## Locating a chosen volume per atom within crystals that contain lanthanum

Among 9 crystals that contain lanthanum, I searched for one whose volume per atom equals 31.113 Å³ to within 0.400 Å³, using PBEsol calculations in VASP, one candidate at a time.

Each candidate's mean atomic mass is known in advance, as shown in the table below.

| candidate | structure | mean atomic mass (u) |
|---|---|---|
| LaAgO3 | cubic perovskite | 59 |
| LaGe3 | Cu3Au type | 89 |
| NaLaTaAlO6 | F-43m | 47 |
| NaLaHf2O6 | Amm2 | 61 |
| LaYGa2O6 | P3m1 | 46 |
| LaGeB12 | P4/mmm | 24 |
| LaTi2BiO6 | Pmm2 | 54 |
| LaNdB4C4 | P4/m | 37 |
| La2Sb | I4/mmm | 133 |

Earlier results for crystals that contain lanthanum show that those with a higher mean atomic mass mostly have a larger volume per atom. I used this to guide the choice of the next candidate.

The volume per atom of LaGeB12, the first candidate, is 10.061 Å³. Because this is too low, I picked La2Sb next, with a higher mean atomic mass (133 u). The calculation yields 31.377 Å³. This crystal is therefore the one I was looking for.